We determine the biaxial strain in the (001) plane for which the strain normal to the plane of CsSnI2Br (P4/mmm) comes to 0.237 %, within 0.040 %, by a sequence of calculations with r2SCAN in GPAW. At settings other than -1.5, -0.75, +0.75 and +1.5 %, no runs could be done.

At +1.5 %, the first calculation yields -0.427 %.

The current result is too low, and a crystal that is stretched in a plane usually gets thinner across it. This fixes the side on which the next setting is chosen. At -0.75 % the calculation gives 0.229 %. With this value the tolerance is met, and the search is complete.